Selecting from crystals of space group Pmm2 by Debye temperature

This example searches 12 crystals of space group Pmm2 for a Debye temperature of 325 K, within 20 K. Using the unnamed code with PBEsol, we calculate the candidates one by one.

For each candidate, the mean nearest-neighbour distance is known from earlier calculations:

| candidate | mean nearest-neighbour distance (Å) |
|---|---|
| SiSn | 2.5495 |
| ZnCdSeS | 2.4182 |
| AlGa3Bi3As | 2.6473 |
| AlCuRu2 | 2.5858 |
| ZnHgSeS | 2.4218 |
| Mg3Cd3SeS5 | 2.6265 |
| AlTlAsP | 2.4650 |
| NbMoN2 | 2.1871 |
| HfTi2VN4 | 2.1062 |
| TaMoN2 | 2.1840 |
| VMoN2 | 2.0912 |
| Si5Sn3 | 2.4696 |

In earlier results for crystals of space group Pmm2, the mean nearest-neighbour distance and the Debye temperature have mostly moved in opposite directions, so that a larger mean nearest-neighbour distance usually means a lower Debye temperature. We follow this pattern when choosing the next candidate.

1. Our first choice is SiSn, and its Debye temperature turns out to be 285 K.
2. Below the target: a smaller mean nearest-neighbour distance is needed, and Si5Sn3, at 2.4696 Å, gives 337 K.

With this result the search ends: this crystal is the one that was looked for.